Locating the pressure that sets the band gap of GaIn2BN4 (Cm)

We sought the pressure at which the band gap of GaIn2BN4 (Cm) reaches 1.38 eV, within 0.01 eV, using HSE06@PBE calculations in GPAW 26.7.0. Structural relaxation was carried out earlier with a separate method, PBE. The calculations are limited to 0, 2, 4 and 6 GPa.

The first run, at 0 GPa, gave 1.29 eV.

The search began at an extreme setting. That run gave a value below the target. All remaining candidates therefore lie on one side. The next run, at 4 GPa, gives 1.38 eV. This meets the tolerance. In total, the search required two runs.